Aim of these runs: find the pressure at which the volume per atom of MgO (rock salt) comes to 9.2 Å³ within 0.1 Å³. Method: PBE, program: Quantum ESPRESSO. Runs are possible at 0, 5, 10 and 20 GPa only, so I have to work with those points.

First run at 20 GPa: 8.6 Å³. Pressure lowers the volume per atom. With the current value too low, that points me to 10 GPa, and the run there gives 9.0 Å³.

The linear estimate from the last two runs is about 5.0 GPa. Nearest setting available: 5 GPa. Result: 9.3 Å³. This is close enough to 9.2 Å³, and the search ends.